At what strain along [001] under uniaxial stress does the phonon-limited electron mobility at 300 K along the stress of ZnTe (zinc blende) reach 1234.66 cm²/(V s), to within 1.00 cm²/(V s)? This is answered with a series of r2SCAN calculations in VASP. Mobilities combine HSE06 bands (VASP) with GGA electron–phonon couplings (Quantum ESPRESSO). Calculations can be carried out only at -1.2, 0, +1.2 and +2.4 %, so any answer is restricted to these settings.

We start at 0 %, which gives 1230.16 cm²/(V s). The result falls short of the target. To establish the direction, a further run is made at +2.4 %, returning 1213.64 cm²/(V s).

A linear estimate from the last two results puts the target at roughly -0.7 %, so the next run is at -1.2 %. It gives 1234.94 cm²/(V s). This lies within the tolerance, so the search ends.